Setting the density of Mg2Sn (antifluorite) by varying the biaxial strain in the (001) plane

At which biaxial strain in the (001) plane does the density of Mg2Sn (antifluorite) come to 3.49 g/cm³, within 0.01 g/cm³? This is determined with PET-OMat-S in UPET. Calculations are available for -1, 0, +1 and +2 % only.

Starting at 0 %, a value of 3.53 g/cm³ is obtained. The result is too high, and stretching a crystal usually lowers its density. The next setting is therefore +2 %, for which 3.45 g/cm³ is obtained. A straight line through the last two runs reaches the target at about +1.0 %. The nearest available setting, +1 %, gives 3.49 g/cm³. With this, the tolerance is satisfied. In total, three runs were made.